The aim is to find a crystal among 12 crystals of space group R-3m whose band gap is 6.909 eV, accurate to 0.300 eV. Candidates are run one at a time with HSE06@PBE in GPAW 26.7.0. Before these calculations, all structures had been relaxed using LDA. The following table lists the candidates together with their mean atomic mass, known beforehand.

| candidate | mean atomic mass (u) |
|---|---|
| LiBiF4 | 49 |
| Cs2LiLuCl6 | 66 |
| LiAlO2 | 16 |
| Rb2ICl | 83 |
| Ag2BrCl | 83 |
| NaInF4 | 36 |
| K2Sn2O3 | 52 |
| Cs2CdSe2O6 | 57 |
| NaICl2 | 55 |
| Cs2ICl | 107 |
| NaYF4 | 31 |
| RbLaO2 | 64 |

In earlier work on crystals of space group R-3m, the band gap has generally been smaller where the mean atomic mass is higher, so we pick candidates with that in mind.

Starting with K2Sn2O3, the result is 1.494 eV. The value falls short of the target, which points to a lower mean atomic mass. The next candidate is LiAlO2, with 16 u, giving 8.702 eV. From a straight line through the last two results, the mean atomic mass we want is about 25 u. The nearest remaining candidate is NaYF4 (31 u), giving 9.287 eV. For NaYF4, the result moves away from the target, which the rule of thumb did not lead us to expect. Other factors besides the mean atomic mass must play a part, so the search goes on. Since the value is too high, a crystal with a higher mean atomic mass comes next. That is LiBiF4, at 49 u, and it yields 5.825 eV. The last two results, taken on a straight line, reach the target at a mean atomic mass of approximately 43 u. The candidate closest to this value is NaInF4 (36 u), for which the result is 6.639 eV. That makes this the crystal we were after, and the search is complete.